**Finding the biaxial strain in its plane that gives NbSnSe4 (single layer) its wanted work function**

We ask at which biaxial strain in its plane the work function of NbSnSe4 (single layer) reaches 5.59 eV, within 0.01 eV, and answer this with calculations using r2SCAN+SOC in VASP. Before these calculations, the crystal structures had been relaxed with r2SCAN. Runs are available at 0, +1, +2 and +3 % and at no other settings.

The search starts at 0 %, where the result is 5.51 eV. The initial run, at the extreme setting, undershoots. Since nothing lies further out, the search continues inward with +2 %, which returns 5.62 eV.

Drawing a straight line through the two latest results puts the target near +1.5 %. At +1 %, the closest setting on offer, the result is 5.57 eV. Between the adjacent settings +1 % and +2 %, the result passes through 5.59 eV, but neither setting comes within the tolerance. Of the two, +1 % lies closer, giving 5.57 eV. Interpolating linearly, the target corresponds to roughly +1.4 %.